The search covers 10 films with (110) faces and seeks an electron affinity of 2.752 eV, within 0.090 eV. Each step is one PBEsol calculation in VASP.

Each candidate's band gap, as found in earlier calculations, is given in the table.

```
candidate	crystal structure	film	band gap (eV)
Pb2TeS(110)	P4/mmm	12.6 Å	0.5
Na2BrCl(110)	P4/mmm	8.7 Å	4.6
Cd2TeSe(110)	–	9 Å, Se at the surface	1.2
SrSe(110)	rock salt	19.7 Å	1.7
BeTe(110)	–	12 Å, Te at the surface	1.6
ThSiO4(110)	–	13 Å, O at the surface	4.3
Ba2YNbO6(110)	Fm-3m	8.9 Å	2.4
AlSb(110)	zinc blende	13.1 Å	0.6
ScAl2InN4(110)	Imma	8.7 Å	1.4
SrF2(110)	fluorite	8.2 Å	5.7
```

Earlier results for films with (110) faces show that those with a larger band gap mostly have a smaller electron affinity. This guides the choice.

1. For Cd2TeSe(110), the first candidate, the electron affinity is 4.337 eV.
2. To lower the result, the next crystal has a larger band gap: ThSiO4(110), 4.3 eV, giving 2.764 eV.

That is the crystal we were looking for, found after two runs.